Biaxial strain in the (001) plane as a control parameter for the mean nearest-neighbour distance of InAgSe2 (I-42d)

The biaxial strain in the (001) plane at which the mean nearest-neighbour distance of InAgSe2 (I-42d) reaches 2.657 Å, within 0.001 Å, was determined from PET-OMat-S calculations performed with UPET 0.3.1. The search is limited to the values -2, -1, 0, +1 and +2 %, at which calculations can be performed.

A value of 2.653 Å resulted from the initial run at 0 %. The value obtained so far was too low. Since stretching a crystal usually moves its atoms apart, the search moved to +2 %, which gave 2.662 Å. A linear estimate from the previous two runs suggests +0.9 %. Accordingly, +1 % was chosen as the nearest available setting, yielding 2.658 Å. This result agrees with the target within the tolerance, so that no further runs were required.

The runs described above are summarized below in chronological order.

<table>
<tr><th>strain (%)</th><th>mean nearest-neighbour distance (Å)</th></tr>
<tr><td>0</td><td>2.653</td></tr>
<tr><td>2</td><td>2.662</td></tr>
<tr><td>1</td><td>2.658</td></tr>
</table>